The aim is to find, among 10 crystals that contain magnesium, one with a formation energy of -1.188 eV/atom (tolerance 0.090 eV/atom). Each candidate is calculated in turn with PBEsol in VASP.

Earlier calculations give the following volumes per atom for the candidates:

```
candidate,structure,volume per atom (Å³)
Mg4Zn3O7,Cm,9.5
CaMg2,P6/mmm,28.1
Ca2MgCuPd,Imm2,22.1
MgZn2CdO4,P1,13.5
Mg6Se5S,P-62m,19.8
MgZn2Cd2O5,Cm,13.4
LiMg,CsCl type,19.9
BaMgHfTiO6,F-43m,12.8
MgCuPdSn,F-43m,16.1
Mg3Au,P6_3/mmc,19.8
```

Earlier results for crystals that contain magnesium show that those with a larger volume per atom mostly have a higher formation energy. That guides the choice here.

The first run, for Mg4Zn3O7, gives -2.211 eV/atom. Below target, so the next candidate has a larger volume per atom: MgZn2CdO4 at 13.5 Å³. It gives -1.629 eV/atom. A straight line through the last two results puts the target at a volume per atom of about 16.5 Å³. The closest remaining candidate is MgCuPdSn (16.1 Å³), which gives -0.402 eV/atom. Result after three runs: no hit. Based on the values so far and the search rule, the crystal being sought should have a volume per atom between 13.5 Å³ and 16.1 Å³, but none of the untried candidates falls in that range. Closest was MgZn2CdO4 at -1.629 eV/atom.